Finding the biaxial strain in the (0001) plane that gives SnPbBi2 (P3m1) a chosen mean nearest-neighbour distance

This section looks for the biaxial strain in the (0001) plane at which the mean nearest-neighbour distance of SnPbBi2 (P3m1) comes to 3.1743 Å (to within 0.0009 Å). The calculations use PBE in ABINIT. Only the settings -0.75, 0, +0.75 and +1.5 % are available for calculation.

At 0 %, the starting point, the result is 3.1609 Å. The current value is too low. It is known that stretching a crystal usually moves its atoms apart, so the appropriate next step is +0.75 %, for which the value is 3.1671 Å. A linear estimate from the last two runs puts the target at roughly +1.62 %. We therefore run at +1.5 %, the closest available setting, and obtain 3.1744 Å. The result falls within the tolerance, so no further runs are needed. In all, three runs were made.